For GaIn4Sb5 (Imm2), the share of Sb replaced by As was sought at which the volume per atom equalled 30.2 Å³ to within 0.3 Å³. The volume per atom was calculated with PET-OMat-S using UPET 0.3.1. The calculations were restricted to 0, 40, 60, 80 and 100 %, and no other settings were available.

The first run, at 80 %, gave 29.7 Å³. The value was below the target. To establish the direction of change, a second run was made at 100 %, and it gave 28.4 Å³. The last step had gone in the wrong direction, so the next run was made on the other side, at 60 %. It gave 31.0 Å³. Although the settings 60 % and 80 % were neighbours whose results enclosed the target of 30.2 Å³, neither result fell within the tolerance. The nearest value, 29.7 Å³, came from 80 %. A linear estimate between the two put the target at about 72 %.